Among 14 crystals that contain aluminium, one with an elastic constant C44 of 64.0 GPa within 4.0 GPa is sought. SevenNet-l3i5 calculations in SevenNet treat one candidate at a time.

For each candidate, the volume per atom is known from earlier calculations:

\begin{tabular}{lrr}
\hline
candidate & structure & volume per atom (Å³) \\
\hline
Al2GaInN4 & P3m1 & 12.20 \\
Mo2AlC & P-6m2 & 13.41 \\
Al2SnPbO6 & P-3m1 & 12.49 \\
YSc2AlO6 & P-6m2 & 12.59 \\
Ta3Al3N8 & P-6 & 14.21 \\
SrZnAlSi2 & P3m1 & 22.79 \\
BaAl4Si3 & P4/mmm & 21.63 \\
MgAl4CuO8 & F-43m & 9.76 \\
TiAl2W3C2 & P3m1 & 13.52 \\
Al6As5P & P3m1 & 23.01 \\
MnAlCoNi & P4mm & 11.66 \\
NaAlSi & P4/nmm & 20.81 \\
AlInO3 & R-3c & 10.26 \\
Sr2TaAlO6 & P4/mcc & 12.28 \\
\hline
\end{tabular}

In earlier results for crystals that contain aluminium, those whose volume per atom is larger mostly have a lower elastic constant C44. The selection follows this rule, restricted to crystals that contain aluminium. The search begins with Al6As5P, whose elastic constant C44 comes out at 28.5 GPa. Too low: the search moves to a smaller volume per atom, choosing NaAlSi (20.81 Å³). The result is 12.9 GPa. NaAlSi does not follow the rule of thumb, and the volume per atom evidently is not all that matters. The search goes on. The next candidate, Mo2AlC, has a smaller volume per atom of 13.41 Å³ and gives 54.0 GPa. Linear estimate: a volume per atom of about 11.61 Å³. The nearest remaining candidate, MnAlCoNi (11.66 Å³), gives 89.0 GPa. A straight line through the last two results puts the target at a volume per atom of about 12.91 Å³. YSc2AlO6 comes nearest among those left (12.59 Å³) and gives 67.0 GPa. The search stops here, since this crystal meets the target. Total: five runs.